How the strain along [010] under uniaxial stress must be set to reach the wanted minimum direct gap in WMoO6 (Pm)

We seek the strain along [010] under uniaxial stress at which WMoO6 (Pm) has a minimum direct gap of 2.073 eV (tolerance 0.020 eV). The minimum direct gap is calculated with optB88-vdW, using VASP 6.6.1. The geometries used here come from relaxations with rVV10. Only -2.4, -1.2, 0, +1.2 and +2.4 % may be used as settings for the runs.

At 0 % the result is 2.354 eV. The value is above the target. With a single run the direction is unknown, so we try -2.4 %, which gives 2.568 eV.

A straight line through the two latest results meets the target near +3.2 %, so the next run is at +2.4 %: 2.075 eV. That lies within the tolerance, and the search is complete after three runs.